### Finding the biaxial strain in the (0001) plane that gives LiAlO2 (R-3m) a chosen mean nearest-neighbour distance

We seek the biaxial strain in the (0001) plane at which LiAlO2 (R-3m) has a mean nearest-neighbour distance of 1.980 Å, to within 0.001 Å, and we use PBE+D4 in CP2K to find it. The setting must come from the list -0.75, 0, +0.75 and +1.5 %, as these are the only values at which a run is possible.

A first calculation at 0 % returns 1.962 Å. So far the value is too low. Given that stretching a crystal usually moves its atoms apart, the search turns to +1.5 %, where the calculation yields 1.980 Å. This meets the target 1.980 Å within the tolerance and ends the search after two runs.